Which of 13 crystals that contain chlorine has a density of 2.562 g/cm³, within 0.100 g/cm³? Candidates were calculated one at a time with PET-MAD-S 1.6 in UPET. For all candidates the mean atomic mass was known in advance:

| candidate | mean atomic mass (u) |
|---|---|
| Rb2CdPbCl6 (P4/mmm) | 70 |
| NaLiSn4Cl10 (I422) | 54 |
| TlHgCl3 (cubic perovskite) | 102 |
| Li3ScCl4F2 (I4/mmm) | 25 |
| CsPbCl3 (Amm2) | 89 |
| SrClF (P4/nmm) | 47 |
| LuYCl3F3 (Fmm2) | 53 |
| Na3ClF2 (Immm) | 24 |
| TlPbCl3 (Pnma) | 104 |
| RbK2SbCl6 (Fm-3m) | 50 |
| ZrBN2Cl (I-4m2) | 33 |
| Na5LiBr2Cl4 (C2) | 35 |
| Cs3K2Cl5 (P4/mmm) | 65 |

The choice was guided by earlier results for crystals that contain chlorine, in which a higher mean atomic mass mostly went with a higher density.

First, Cs3K2Cl5 was calculated: 3.397 g/cm³. Being too high, the result pointed to a lower mean atomic mass. SrClF (47 u) was calculated next and gave 3.960 g/cm³. With SrClF, the result moved away from the target despite its mean atomic mass. The rule of thumb did not hold here, and the search went on. Since the value exceeded the target, Na3ClF2, with its lower mean atomic mass of 24 u, was taken next, giving 2.533 g/cm³. That result was within the tolerance, and the search among the crystals ended with this one.